To identify which of 13 crystals that contain aluminium has a shear modulus of 97.74 GPa, within 3.00 GPa, candidates are calculated singly with MACE-MPA-0 in MACE.

The formation energy of each candidate is known from earlier calculations and is listed below.

| candidate | structure | formation energy (eV/atom) |
|---|---|---|
| Al8Cu3Ru | C2 | −0.269 |
| MgAl2O4 | spinel | −3.129 |
| Al8CuAg3 | C222 | 0.010 |
| Al6GaP7 | R3m | −0.604 |
| Al4Ga3InO12 | R3 | −2.515 |
| Al3Ga2As4P | Imm2 | −0.451 |
| Al3NiCuRu | Amm2 | −0.382 |
| Al9NiAgIr | P4mm | −0.209 |
| Al6As4PN | Pm | −0.531 |
| AlCoMo2 | F-43m | −0.046 |
| AlNiCu2 | R3m | −0.105 |
| NbAlO4 | Cmmm | −2.860 |
| AlGa5BiAs5 | P3m1 | −0.286 |

The choice of candidates follows a trend seen in earlier results for crystals that contain aluminium, where a higher formation energy mostly goes with a lower shear modulus.

First, Al9NiAgIr is calculated. Its shear modulus is 21.35 GPa.

Too low. Moving to a lower formation energy, the next candidate is MgAl2O4 (−3.129 eV/atom), with a result of 99.16 GPa.

This crystal therefore meets the criterion, and the search stops after two runs.